# Dependence of the lattice parameter a of Ge (diamond) on share of Ge replaced by As

For Ge (diamond), the share of Ge replaced by As is sought at which the lattice parameter a equals 5.6814 Å within 0.0020 Å. All runs use r2SCAN+rVV10 in the unnamed code. Runs exist for 0, 1.85, 3.12 and 6.25 % only.

The first run, at 3.12 %, gives 5.6745 Å. Since one run cannot show the direction, a second is made at 1.85 % after this low value. It returns 5.6666 Å. With the previous step in the wrong direction, the run at 6.25 % follows and returns 5.6859 Å. No setting meets the target. Neighbouring settings 3.12 % and 6.25 % give results on either side of 5.6814 Å, both outside the tolerance. Of the two, 6.25 % comes closest with 5.6859 Å, and a linear interpolation places the target at about 5.0 %.